# Finding a target band gap among crystals of space group R-3

The question is which of these 14 crystals of space group R-3 has a band gap of 3.13 eV, within 0.20 eV. The band gap is calculated with WC in FLEUR, one candidate at a time. All geometries come from an earlier relaxation with PBEsol.

For each candidate the mean atomic mass is already available, as listed here.

| candidate | mean atomic mass (u) |
|---|---|
| Li8ZrO6 | 16.18 |
| Li8PbO6 | 23.91 |
| MgSiO3 | 20.08 |
| FeCo6 | 58.49 |
| Cr2Se3 | 68.18 |
| ZnMoO3 | 41.87 |
| Li8TiO6 | 13.29 |
| Al2O3 | 20.39 |
| Co6Ir | 77.97 |
| Ba2LaTaO6 | 69.05 |
| HfZnO3 | 58.37 |
| AlRuBi2O6 | 64.20 |
| TiZnO3 | 32.25 |
| Li8HfO6 | 22.00 |

For crystals of space group R-3, earlier results link a higher mean atomic mass to a smaller band gap in most cases. This is used to pick the next candidate.

The search begins with AlRuBi2O6, which gives 0.00 eV. That is too low, so the next pick has a lower mean atomic mass: TiZnO3, with 32.25 u. It gives 3.05 eV. The value is acceptably close to 3.13 eV, which makes this crystal the answer.